## Which of the crystals of space group R3 has the formation energy we are after?

Here we search for a formation energy of -1.86 eV/atom, within 0.10 eV/atom, among 14 crystals of space group R3. Candidates are calculated one at a time with PBEsol in VASP 6.6.1.

Earlier calculations give the mean nearest-neighbour distance of each candidate, listed in the table below.

```
candidate   mean nearest-neighbour distance (Å)
MnCdCu2Cl6                               2.2918
LuAl3O6                                  1.8980
TiZn2SnO6                                1.9613
La3ScO6                                  2.2064
Cd2SiGeO6                                1.8970
Gd2AlGaO6                                2.0009
Ru4Ge3C                                  2.1820
TiMnCr2O6                                1.9304
Co3MoGe4                                 2.3795
Ge7Sn5                                   2.5447
Mg2HfTiO6                                1.9658
Si7Sn                                    2.3792
NbMn2FeO6                                1.9710
ScAl2InSe6                               2.5749
```

For crystals of space group R3, a larger mean nearest-neighbour distance mostly goes with a higher formation energy, according to earlier results. This helps us decide which candidate to try.

First we calculate ScAl2InSe6 and obtain -0.91 eV/atom. Since we are above the target, we move to a smaller mean nearest-neighbour distance and try Co3MoGe4, with a mean nearest-neighbour distance of 2.3795 Å. This gives -0.18 eV/atom. The result for Co3MoGe4 moved away from the target, against the rule of thumb. So the mean nearest-neighbour distance is not all that counts. We continue the search. We need a lower result, which points to a smaller mean nearest-neighbour distance. NbMn2FeO6, with 1.9710 Å, gives -1.83 eV/atom. That is close enough to the target of -1.86 eV/atom, so the search ends with this crystal after three runs.